Target: a mean nearest-neighbour distance of 2.2672 Å ± 0.0010 Å for Ca4ZnO5 (I4/mmm). Setting varied: strain along [001] under uniaxial stress. Method: PBE in VASP. Runs are available only at -0.8, 0, +0.8 and +1.6 %.

We begin at 0 % and obtain 2.2738 Å. The result so far is too high. Since stretching a crystal usually moves its atoms apart, the next run uses -0.8 %, which gives 2.2668 Å.

The result matches the target of 2.2672 Å within the tolerance, so the search stops after two runs. Between the runs, the interpolated setting for exactly 2.2672 Å is about -0.754 %.